**Search among crystals of three elements for a given maximum zone-centre phonon frequency without LO shift**

The task is to find, among 12 crystals of three elements, one with a maximum zone-centre phonon frequency without LO shift of 298 cm⁻¹ within 40 cm⁻¹. Candidates are calculated one by one with rVV10 in the unnamed plane-wave code.

The table gives the volume per atom of the candidates, known from earlier calculations.

```
candidate  structure  volume per atom (Å³)
Hg2SeS        P4/mmm                  23.6
SnBr2F2         Cmmm                  28.2
ZrSnSe4        P-3m1                  26.6
H9C11O           P-1                   9.0
Ti2CCl2        P-3m1                  15.8
Zr2SeS3         P3m1                  23.8
AsTeS2            P1                  28.5
WMoO6         P2_1/m                  12.9
AsTeI           P3m1                  32.9
GeBi4Te7       P-3m1                  34.8
Re4Te5S3        P3m1                  22.6
InBN2           Pmma                  13.2
```

The search is guided by a trend seen in earlier results for crystals of three elements: where the volume per atom is larger, the maximum zone-centre phonon frequency without LO shift is mostly lower.

The calculation for H9C11O comes first and yields 3139 cm⁻¹.

To lower the result, a crystal with a larger volume per atom is taken: AsTeI (32.9 Å³). Its result is 200 cm⁻¹.

This is too low, so the next candidate has a smaller volume per atom: AsTeS2, at 28.5 Å³. It gives 334 cm⁻¹.

This is the crystal that was looked for, and the search stops here.